Identifying, among crystals of space group R-3m, a crystal with a specified formation energy

The aim here is to identify, among 13 crystals of space group R-3m, a crystal whose formation energy equals −2.119 eV/atom within 0.100 eV/atom. Candidates are calculated one after another with r2SCAN in GPAW.

Each candidate is listed below with its mean atomic mass, which does not need to be calculated.

| candidate | mean atomic mass (u) |
|---|---|
| HgSnSe2 | 119.3 |
| Zn2TeSe | 84.3 |
| InAg | 111.3 |
| YNi3 | 66.2 |
| Sc2CO | 29.5 |
| Sc3AlCd2O8 | 36.8 |
| CsMgBr3 | 79.4 |
| ZnP3 | 39.6 |
| K2LiLuCl6 | 47.3 |
| Cs2LiLuCl6 | 66.0 |
| HfW | 181.2 |
| InBiTe2 | 144.8 |
| Rb2LiLuCl6 | 56.6 |

Previous results for crystals of space group R-3m indicate that the formation energy is mostly higher where the mean atomic mass is higher. This relation informs the selection.

Zn2TeSe is calculated first and gives −0.354 eV/atom. The result lies above the target. A candidate with a lower mean atomic mass is therefore selected, namely Sc2CO, at 29.5 u, and its calculation yields −2.174 eV/atom. This crystal is therefore the one sought, and the search ends.